Which of 12 crystals of three elements has a maximum zone-centre phonon frequency without LO shift of 294.01 cm⁻¹, within 20.00 cm⁻¹? The maximum zone-centre phonon frequency without LO shift is calculated for one candidate at a time, with PET-MAD-S 1.6 in UPET. The table below shows the bulk modulus for each candidate. The values come from earlier calculations.

| candidate | structure | bulk modulus (GPa) |
|---|---|---|
| NaAg4Cl5 | C2/m | 42.3 |
| Zn4Te3Se | R3m | 49.6 |
| TaW2N3 | R32 | 311.5 |
| BaNaF3 | cubic perovskite | 62.3 |
| ScInN2 | P-4m2 | 135.3 |
| TiTaAl6 | Cmmm | 111.6 |
| Ti3TaC4 | Pm-3m | 246.5 |
| InAu2Sb3 | Imm2 | 60.8 |
| Sc3GaP4 | Cm | 71.9 |
| Zn4SO7 | F-43m | 141.8 |
| YNi2Si2 | I4/mmm | 133.3 |
| Al2CuAg2 | Immm | 95.7 |

Among crystals of three elements, a higher bulk modulus mostly goes with a higher maximum zone-centre phonon frequency without LO shift. This follows from earlier results and guides the search.

1. For YNi2Si2, the first candidate, the calculated maximum zone-centre phonon frequency without LO shift is 368.75 cm⁻¹.
2. Too high. A crystal with a lower bulk modulus is next. Al2CuAg2 has 95.7 GPa and gives 280.92 cm⁻¹.

The result is close enough to the target of 294.01 cm⁻¹. This crystal is the answer, found after two runs.